Share of Cd replaced by Mg and the effective electron mass of Cd6Te3Se2S (Cm)

The task is to find the share of Cd replaced by Mg that brings the effective electron mass of Cd6Te3Se2S (Cm) to 0.084 mₑ. A deviation of up to 0.008 mₑ is accepted. We use PBE in VASP. The calculations can be done at 0, 16.7, 66.7, 83.3 and 100 % only.

First, a run at 83.3 %. It gives 0.195 mₑ. This lies above the target. To learn which way to go, a second run follows at 100 %. It yields 0.206 mₑ.

The direction was wrong. A run at 66.7 %, on the other side, gives 0.178 mₑ. The step helped but was too small. Going on to 16.7 % gives 0.082 mₑ. This matches the target within the tolerance, so the search ends after four runs.

The runs are collected below in the order in which they were done.

```
share replaced (%)  electron mass (mₑ)
83.3                             0.195
100                              0.206
66.7                             0.178
16.7                             0.082
```